We determine, with PBEsol in Quantum ESPRESSO 7.5, the shear strain between [100] and [001] at which LaAu (Cmcm) attains a mean nearest-neighbour distance of 3.09 Å to within 0.01 Å. Calculations are available only at 0, +2.25, +4.5 and +6.75 %.

We begin at 0 % and obtain 3.11 Å. An end setting was tried first, and its result exceeded the target. Settings on one side are left, so +2.25 % is run next, yielding 3.09 Å. With this result within tolerance, the search for 3.09 Å ends.